## Finding a crystal with the right refractive index among crystals that contain sodium

Among 8 crystals that contain sodium, which one has a refractive index of 1.68, within 0.02? We calculate the refractive index one candidate at a time with LDA in Quantum ESPRESSO 7.5. The crystal structures were relaxed beforehand with PBEsol, and these calculations start from those structures.

Each candidate's band gap is already known from earlier calculations, and the table below lists them:

| candidate | structure | band gap (eV) |
|---|---|---|
| NaAgCl2 | P4/mmm | 1.0 |
| NaSbO3 | R-3 | 2.7 |
| NaCNO | R3m | 4.2 |
| NaSbO2 | P4mm | 1.1 |
| NaAgBr2 | P4/mmm | 0.7 |
| Cs2NaLaCl6 | Fm-3m | 5.0 |
| Na3SbS4 | I-43m | 1.7 |
| Cs2NaYCl6 | Fm-3m | 4.9 |

We lean on earlier results for crystals that contain sodium here, which show that those with a larger band gap mostly have a lower refractive index.

1. Beginning with Na3SbS4, we get a refractive index of 2.29.
2. The value lies above the target. A crystal with a larger band gap should help, so Cs2NaYCl6 (4.9 eV) is next, giving 1.70.

That settles it: this crystal is the one we were looking for.